Choosing the biaxial strain in the (001) plane that gives BaSrTi2O6 (Fm-3m) its target mean nearest-neighbour distance

Which biaxial strain in the (001) plane gives BaSrTi2O6 (Fm-3m) a mean nearest-neighbour distance of 2.1099 Å, within 0.0030 Å? Runs with PET-OMAD-S in UPET 0.3.1 settle this. The available settings are -4.5, -3, -1.5 and 0 %. Runs cannot be performed anywhere else.

The first run, at −4.5 %, gives 2.0650 Å. The value so far is too low. Since stretching a crystal usually moves its atoms apart, the next setting to try is −1.5 %, which gives 2.1082 Å. This is within the tolerance of the target, so the search ends here.